## The minimum direct gap of crystals that contain boron and the search for a set value

Goal: a minimum direct gap of 4.8 eV, within 0.2 eV. Candidates: 9 crystals that contain boron. Method: HSE03 in the unnamed code, one candidate per run. The structures used here come from an earlier relaxation with rVV10. The table below gives the mean atomic mass of all candidates. These values are known beforehand.

\begin{tabular}{lrr}
\hline
candidate & structure & mean atomic mass (u) \\
\hline
BAs & Fmm2 & 42.87 \\
BN & Fmm2 & 12.41 \\
AlB5As6 & P-62m & 44.21 \\
GaB3P2N2 & Pmm2 & 24.01 \\
BN & P6\_3/mmc & 12.41 \\
GaB3As2N2 & Pmm2 & 35.00 \\
AlB5N6 & P-62m & 13.76 \\
AlB5P6 & P-62m & 22.24 \\
AlBN2 & Amm2 & 16.45 \\
\hline
\end{tabular}

Earlier results for crystals that contain boron give a useful rule. A higher mean atomic mass mostly comes with a smaller minimum direct gap. So the mean atomic mass guides the choice.

First candidate: BAs. Result: 1.0 eV.

Since the result is too low, we choose a crystal with a lower mean atomic mass. This is AlBN2, at 16.45 u. Its result is 3.7 eV.

This is too low. So the next crystal should have a lower mean atomic mass. We take BN (P6_3/mmc), with mean atomic mass 12.41 u. It gives 4.7 eV.

The result is within the tolerance of the target. We have found the crystal.